The task is to find the strain along [0001] under uniaxial stress at which MgZnO2 (R-3m) has a mean nearest-neighbour distance of 2.082 Å, within 0.001 Å. Calculations with LDA in SIESTA provide the answer. You can run the calculation only at -3, -2, -1 and 0 %.

Run one uses 0 % and returns 2.091 Å. So far the result is too high. We know that stretching a crystal usually moves its atoms apart. This tells us which side to search, and the next run uses −1 %, which gives 2.088 Å. A linear estimate from the last two runs points to about −3.0 %. You take the closest setting, −3 %, and get 2.082 Å. With this result the search is complete.

The table below lists every run described above, in the order in which they were made.

```
strain (%),mean nearest-neighbour distance (Å)
0,2.091
-1,2.088
-3,2.082
```